### Ba2LaTaO6 (R-3): finding the biaxial strain in the (0001) plane that gives the wanted minimum direct gap

Goal: a minimum direct gap of 3.747 eV for Ba2LaTaO6 (R-3), within 0.004 eV, by adjusting the biaxial strain in the (0001) plane. Calculations: PBEsol, SIESTA. I have -2, -1, 0, +1 and +2 % to choose from when setting up runs, and nothing in between.

I began with 0 % and got 3.723 eV. The value is below the target. To see which direction raises it, I ran +2 % next and got 3.553 eV.

That step went the wrong way, so I tried -1 %, on the other side. It gives 3.744 eV. That is close enough to 3.747 eV, so I ended the search here.

For reference, I have collected all of these runs below in the order I ran them.

| strain (%) | minimum direct gap (eV) |
|---|---|
| 0 | 3.723 |
| 2 | 3.553 |
| -1 | 3.744 |